Which of the crystals that contain aluminium has the required minimum direct gap

Target: a minimum direct gap of 2.969 eV, within 0.090 eV. Candidates: 11 crystals that contain aluminium. Method: HSEsol in VASP 6.6.1, one crystal per run. Structural relaxation was done separately, with PBE, ahead of the calculations reported here. We already have the mean atomic mass for all candidates, as listed here.

| candidate | mean atomic mass (u) |
|---|---|
| AlGa3As2P2 (Cm) | 55.99 |
| AlGa2N3 (P-3m1) | 34.74 |
| Al2GaSbAs2 (P3m1) | 65.88 |
| YAlGa2N4 (Pm) | 38.92 |
| NbAlO4 (P-4m2) | 30.65 |
| GaAlN2 (P3m1) | 31.18 |
| SrAl2SnO6 (R32) | 35.63 |
| LaLuAl2O6 (I-42m) | 46.38 |
| GaAlN2 (Pmc2_1) | 31.18 |
| YScAlInN4 (Cm) | 41.46 |
| Al3SbAs2 (I-4m2) | 58.76 |

Earlier results for crystals that contain aluminium show that those with a higher mean atomic mass mostly have a smaller minimum direct gap. We use this to guide the choice of the next candidate.

Run 1: YAlGa2N4, giving 3.195 eV.

Too high. We move to a crystal with a higher mean atomic mass, namely YScAlInN4 (41.46 u), which gives 2.963 eV.

This crystal falls within the tolerance of the target, so the search ends with it.